## Adjusting pressure to reach a set density for GaIn5As3N3 (P3m1)

Question: at which pressure does the density of GaIn5As3N3 (P3m1) reach 8.66 g/cm³, within 0.06 g/cm³? Answered by calculations with PBEsol in VASP. Settings that can be run are limited to 0, 5, 10 and 20 GPa.

Initial setting 0 GPa. Result: 7.50 g/cm³. Current value: too low. Since pressure raises the density, the next setting is 5 GPa. Result: 7.84 g/cm³. Straight-line estimate: 17.1 GPa. Next run at the nearest available setting, 20 GPa. Result 8.62 g/cm³. That meets the target 8.66 g/cm³ within tolerance. Search stopped after three runs.